A target minimum direct gap among crystals of space group Pmc2_1

Target: a minimum direct gap of 1.3 eV, within 0.1 eV, among 10 crystals of space group Pmc2_1. Candidates are computed one by one using rev-vdW-DF2 in Quantum ESPRESSO.

Listed below is the mean atomic mass of each candidate, already known:

| candidate | mean atomic mass (u) |
|---|---|
| PbSnS2 | 97.51 |
| GePbS2 | 85.99 |
| Sn2SeS | 87.11 |
| SrGeS2 | 56.09 |
| WSnO5 | 54.65 |
| TiWO5 | 44.53 |
| Sb4Se3S3 | 82.01 |
| GeSnO2 | 55.83 |
| ZrWO5 | 50.72 |
| Ge4Te3Se | 94.04 |

Following earlier results for crystals of space group Pmc2_1, in which a higher mean atomic mass mostly came with a smaller minimum direct gap, the choice is made accordingly.

First up is Ge4Te3Se: 0.6 eV. Since the value is too low, we pick ZrWO5 with its lower mean atomic mass (50.72 u) and obtain 1.1 eV. Below the target, hence TiWO5 next, whose mean atomic mass of 44.53 u is lower. Result: 1.3 eV. This lies close enough to the target of 1.3 eV, which makes this crystal the answer.